**Choice of the strain along [0001] under uniaxial stress for a given density of Cs2PtC2 (P-3m1)**

This section finds the strain along [0001] under uniaxial stress that gives Cs2PtC2 (P-3m1) a density of 5.42 g/cm³. The tolerance is 0.01 g/cm³. SCAN calculations in GPAW are used. Only the settings 0, +1.5, +3 and +4.5 % can be used.

We start at +1.5 %. The result is 5.52 g/cm³. The value so far is too high. Since stretching a crystal usually lowers its density, the next setting is +3 %. It gives 5.47 g/cm³. From a straight line through the last two points, the target lies at about +4.5 %. The run at +4.5 % gives 5.42 g/cm³. The result meets the target of 5.42 g/cm³ within the tolerance. The search ends after three runs.